Which of 9 crystals of three elements has a density of 5.4 g/cm³, within 0.2 g/cm³? The density is calculated with PBE in VASP 6.6.1, one candidate at a time.

Already known for all candidates is the mean atomic mass, listed below.

```
candidate  structure  mean atomic mass (u)
LiTiH3        I4/mcm                  11.6
GaBiSe3     P6_3/mmc                 103.1
Sc2AlN2        P-6m2                  29.0
OsB2Sb3        P-4m2                  96.2
Ti2SnTe3       P-4m2                  99.5
TaAl5B        P4/mmm                  46.7
Ti5Si2S       I4/mmm                  40.9
TiTaSi4         Amm2                  56.9
B3C2Br        I4/mmm                  22.7
```

Earlier results for crystals of three elements show that those with a higher mean atomic mass mostly have a higher density, which helps guide the choice.

First up is LiTiH3, which gives 2.2 g/cm³. The result is below the target. Moving to a higher mean atomic mass, we try TaAl5B (46.7 u), which gives 4.8 g/cm³. The last two results, taken on a straight line, suggest a mean atomic mass of roughly 54.8 u. Nearest to that among the rest is TiTaSi4 (56.9 u), giving 6.4 g/cm³. Result: no crystal found. The expected mean atomic mass is somewhere between 46.7 u and 56.9 u, going by the data so far and the rule used to pick candidates. No untried candidate lies in that interval. For reference, the closest value came from TaAl5B: 4.8 g/cm³.